# Identifying a crystal with a specified minimum direct gap among crystals that contain chlorine

The task is to identify, among 8 crystals that contain chlorine, one with a minimum direct gap of 5.018 eV within 0.050 eV. Calculations with WC in FLEUR MaX-R8.1 are carried out for one candidate at a time. The structures used here were relaxed beforehand with PBE. Each candidate's mean atomic mass, known beforehand, is given in the following table.

```
candidate,structure,mean atomic mass (u)
K2HfCl6,Fm-3m,52.15
Cs2HfCl6,Fm-3m,73.00
KCaCl3,cubic perovskite,37.11
SrClF,P4/nmm,47.36
BaClF,P4/nmm,63.93
CsMgCl3,P6_3/mmc,52.71
K4I3Cl,Pm-3m,71.57
Cs2AgSbCl6,Fm-3m,70.81
```

The choice among the candidates draws on earlier results for crystals that contain chlorine, in which those with a higher mean atomic mass mostly have a smaller minimum direct gap.

The search started from Cs2HfCl6, for which the calculated minimum direct gap is 4.191 eV. Since the value falls short of the target, the next candidate was chosen with a lower mean atomic mass. This is Cs2AgSbCl6, at 70.81 u, and the result was 2.272 eV. The result for Cs2AgSbCl6 moved away from the target, contrary to the rule of thumb, which indicates that mean atomic mass is not the only factor. The search continues. Because the result is too low, a candidate with a lower mean atomic mass followed, namely KCaCl3 with 37.11 u. The calculated value is 5.033 eV. As this agrees with the target of 5.018 eV, the crystal in question is the one sought, found after three runs.